Sequential PBEsol calculations in the unnamed plane-wave code are used to identify, among 10 crystals that contain zirconium, a crystal with a volume per atom of 17.3 Å³ within 0.5 Å³.

The following table lists the known mean atomic mass of each candidate.

```
candidate   structure  mean atomic mass (u)
ZrTiN2           R-3m                    42
Zr3Si2         P4/mbm                    66
ZrSiS          P4/nmm                    50
KZr4As3          R-3m                    79
Zr2AlC       P6_3/mmc                    55
BaZrNbInO6      F-43m                    53
ZrSe3          P2_1/m                    82
ZrCu5           F-43m                    68
ZrO2         P4_2/nmc                    41
Zr2O            Pn-3m                    66
```

For crystals that contain zirconium, a larger volume per atom is mostly found together with a higher mean atomic mass, according to earlier results. Candidates are chosen accordingly.

The first candidate, KZr4As3, gives a volume per atom of 25.0 Å³. This is above the target, so the next candidate has a lower mean atomic mass: Zr2AlC, with a mean atomic mass of 55 u. It gives 17.0 Å³. This crystal is therefore identified as the one sought, and no further candidates are examined.